### Matching a wanted minimum direct gap among crystals of space group Cm that contain oxygen

Among 9 crystals of space group Cm that contain oxygen, we look for one with a minimum direct gap of 3.75 eV, within 0.08 eV. The minimum direct gap is calculated with PBEsol in VASP 6.6.1 for one candidate after another. For each candidate, the table lists the formation energy from earlier calculations.

```
candidate  formation energy (eV/atom)
LaSb3O8                         -1.91
MgVAsO6                         -2.05
MgVPO6                          -2.41
YAl2GaO6                        -2.86
Ti3GeO8                         -2.80
Mg2TiSiO6                       -2.91
Mg2CdGeO4                       -1.67
MgVSbO6                         -2.08
Y2SiGeO7                        -3.02
```

A useful guide comes from earlier results for crystals of space group Cm that contain oxygen. Those with a higher formation energy mostly have a smaller minimum direct gap, so we pick candidates with this in mind. Our first candidate, MgVPO6, has a minimum direct gap of 2.18 eV. This is too low, so we turn to a crystal with a lower formation energy: Y2SiGeO7, whose formation energy is -3.02 eV/atom. It gives 4.45 eV. A straight line through the last two results puts the target at a formation energy of about -2.83 eV/atom. Among the crystals left, YAl2GaO6 comes nearest, with -2.86 eV/atom, and it gives 3.27 eV. By a straight-line estimate, we want a formation energy of about -2.93 eV/atom. The remaining candidate closest to this is Mg2TiSiO6, at -2.91 eV/atom, and it gives 3.77 eV. This value is within the tolerance, so this crystal is the one we wanted.